The lattice parameter c of Zn2Cd4TeS5 (P3m1) depends on the pressure, and the task is to find the setting at which it equals 20.085 Å within 0.009 Å. All calculations use r2SCAN+D3(BJ) in the unnamed code. It should be kept in mind that the runs are restricted to the settings 0, 0.5, 1 and 2 GPa.

The initial run is made at 0 GPa and gives 20.138 Å. Pressure usually shortens the lattice parameters, as is known from physics. With the current value too high, this fixes the side on which the next setting lies, and 1 GPa was therefore run. Its result was 20.042 Å. A linear estimate from the last two points puts the target at roughly 0.55 GPa. The next run is therefore made at 0.5 GPa, the nearest available setting, and gives 20.088 Å. This is close enough to the target to end the search, which took three runs in total.

The runs discussed so far are summarised in the table below, which keeps the order in which they were performed.

```
pressure (GPa)   c (Å)
0               20.138
1               20.042
0.5             20.088
```